**Finding the strain along [100] under uniaxial stress that gives Ca3BN3 (P4/mmm) a chosen minimum direct gap**

The task is to find the strain along [100] under uniaxial stress at which Ca3BN3 (P4/mmm) has a minimum direct gap of 1.59 eV, within 0.01 eV. The calculations are carried out with HSE06@PBE in GPAW 26.7.0. Before these calculations, all structures were relaxed using PBEsol. The set of available settings is limited to 0, +0.75, +1.5 and +2.25 %.

A first run at 0 % yields 1.62 eV. At the extreme setting the value is too high. With no setting further out to try, the search has to continue on the opposite side, and +1.5 % is the next candidate. Its result is 1.56 eV.

From a straight line through the two most recent points, the target lies near +0.75 %. At +0.75 %, the nearest available setting, the result is 1.59 eV. This result is close enough to the target, so no further runs are needed.

The table below lists every run described above, in the order in which they were carried out.

```
strain (%)  minimum direct gap (eV)
0                              1.62
1.5                            1.56
0.75                           1.59
```